We are looking among 14 crystals of space group I-4 for one with a maximum zone-centre phonon frequency without LO shift of 726.0 cm⁻¹, to within 30.0 cm⁻¹. Each candidate is calculated separately with PET-OMat-S in UPET.

The table below lists the volume per atom of each candidate, taken from earlier calculations.

```
candidate   volume per atom (Å³)
AlGaAu2S4                 21.541
Si5PbN8                   10.928
MgCdSn2P4                 25.857
SiGe5N8                   11.314
LiSnBO4                   11.516
Pd3P                      14.581
Al5SbP4                   22.418
LiCdAsO4                  15.058
LiIn2AgS4                 24.274
LiIn2AgTe4                34.553
Cd4HgTe5                  36.499
MgSi2GeP4                 20.954
HfC5N8                     9.128
LiIn2AgSe4                28.024
```

To pick candidates we lean on earlier results for crystals of space group I-4: those with a larger volume per atom mostly have a lower maximum zone-centre phonon frequency without LO shift. Our first calculation is for LiSnBO4: 886.8 cm⁻¹. The result is above the target. We move to a larger volume per atom and pick LiCdAsO4 (15.058 Å³), which gives 762.2 cm⁻¹. That is too high, so next we take a crystal with a larger volume per atom: MgSi2GeP4, whose volume per atom is 20.954 Å³. It gives 463.2 cm⁻¹. This search ended without a match. Going by the results so far and the rule that guided the search, the crystal we want should have a volume per atom between 15.058 Å³ and 20.954 Å³, but none of the candidates we have not yet tried falls in that range. The closest we came was LiCdAsO4, at 762.2 cm⁻¹.